The goal is a minimum direct gap of 1.5 eV, to within 0.2 eV, among 16 films that contain oxygen. Candidates are calculated one after another with r2SCAN in VASP 6.6.1. For every candidate, the mean nearest-neighbour distance is already available from previous calculations and is listed below.

| candidate | crystal structure | film | mean nearest-neighbour distance (Å) |
|---|---|---|---|
| Y2O3(010) | Pccn | 18.2 Å | 2.165 |
| MgSb2O6(100) | P4_2/mnm | 7.0 Å | 1.947 |
| ZnCdO2(010) | Cm | 6.8 Å | 1.972 |
| Mg4ZnO5(100) | C2/m | 8.6 Å | 1.957 |
| YAuO2(10-10) | P6_3/mmc | 15.3 Å | 2.072 |
| LaSO(110) | Cmce | 8.0 Å | 2.197 |
| ZrGeO4(010) | P2_1/c | 9.3 Å | 1.866 |
| LaCuSeO(100) | P4/nmm | 4.0 Å | 2.341 |
| KTcO4(001) | I4_1/a | 9.4 Å | 1.888 |
| LaVO4(110) | I4_1/amd | 7.9 Å | 1.836 |
| Li2SiO3(110) | Cmc2_1 | 4.7 Å | 1.684 |
| Y2HfO5(001) | Cmcm | 16.1 Å | 2.094 |
| CaSO4(001) | Cmcm | 10.5 Å | 1.616 |
| HfO2(100) | I4_1/amd | 8.0 Å | 1.981 |
| KIO3(11-20) | R3m | 12.3 Å | 2.000 |
| SiO2(100) | P4_12_12 | 7.6 Å | 1.615 |

Guide for the choice: in earlier results for films that contain oxygen, the minimum direct gap was mostly smaller where the mean nearest-neighbour distance was larger. The calculation for ZrGeO4(010), the first candidate, yields 3.5 eV. The value exceeds the target, so the next candidate has a larger mean nearest-neighbour distance. Y2HfO5(001), at 2.094 Å, gives 3.8 eV. With Y2HfO5(001) the result moved the wrong way, which shows that the mean nearest-neighbour distance does not account for everything. Since that is too high, LaCuSeO(100), with a larger mean nearest-neighbour distance of 2.341 Å, is next. Result: 1.4 eV. This is the crystal that was looked for. Total: three runs.